Runs in Elk with LDA are used to find the shear strain between [110] and [001] at which the Fermi velocity of NiSi2 (fluorite) comes to 6.3 ×10⁵ m/s, to within 0.1 ×10⁵ m/s. The structures used here were relaxed in advance at the r2SCAN level. Runs are possible only at 0, +2.25, +4.5 and +6.75 %.

At 0 %, the first calculation gives 6.7 ×10⁵ m/s. Since the first run sat at the edge of the available settings and its value was too high, the remaining settings all lie on one side. Of these, +2.25 % is tried next and gives 6.6 ×10⁵ m/s. The last step went the right way but not far enough. Next is +4.5 %, which gives 6.5 ×10⁵ m/s. That moved towards the target without reaching it, so the next run goes further, to +6.75 %. It gives 6.3 ×10⁵ m/s. That meets the target of 6.3 ×10⁵ m/s within the tolerance, so no further runs are needed.

Summary of every run, earliest first.

```
strain (%),mean Fermi velocity (×10⁵ m/s)
0,6.7
2.25,6.6
4.5,6.5
6.75,6.3
```